Here 13 crystals that contain magnesium are checked one at a time for a volume per atom of 21.83 Å³, to within 0.70 Å³, using BLYP+D3(BJ) in VASP.

For guidance, here is the known mean atomic mass of each candidate.

```
candidate,structure,mean atomic mass (u)
MgS,rock salt,28.18
Mg2ZnP2,P3m1,35.19
MgTe,wurtzite,75.95
MgB,CsCl type,17.56
MgZn2O3,P-3m1,33.84
MgB2,P6/mmm,15.31
MgSe,rock salt,51.64
MgSi,P4/mmm,26.20
SrMg3,Cu3Au type,40.13
MgO,P6_3/mmc,20.15
MgO,zinc blende,20.15
Mg3Sb2,P-3m1,63.29
MgO,rock salt,20.15
```

In earlier results for crystals that contain magnesium, the volume per atom was mostly larger where the mean atomic mass was higher. This helps decide which candidate to try. Candidate one is MgO (rock salt), which gives 9.06 Å³. The value falls short, so we pick MgSe, with a higher mean atomic mass of 51.64 u. Its result is 19.53 Å³. By a linear estimate, the target needs a mean atomic mass of about 58.56 u. Among the remaining crystals, Mg3Sb2 is closest at 63.29 u. Its result is 24.67 Å³. After three runs, nothing fits. Judging from the results and the search rule, the mean atomic mass we need should lie between 51.64 u and 63.29 u, and no candidate left to try has a value there. Nearest was MgSe, with 19.53 Å³.